At which biaxial strain in the (010) plane does the density of Sc4AlN5 (C2/m) reach 4.262 g/cm³, within 0.010 g/cm³? We answer this with calculations using PET-OMat-S in UPET 0.3.1. Runs can be done at -2, -1, 0, +1 and +2 %, and at no other setting.

The first run, at 0 %, gives 4.190 g/cm³. The next run uses −2 % and gives 4.319 g/cm³. This choice follows from two facts: the value so far is too low, and stretching a crystal usually lowers its density. The linear estimate from the last two runs is about −1.1 %. At −1 %, the nearest available setting, the result is 4.255 g/cm³. No further runs are needed, because this value is within the tolerance. In total, the search took three runs.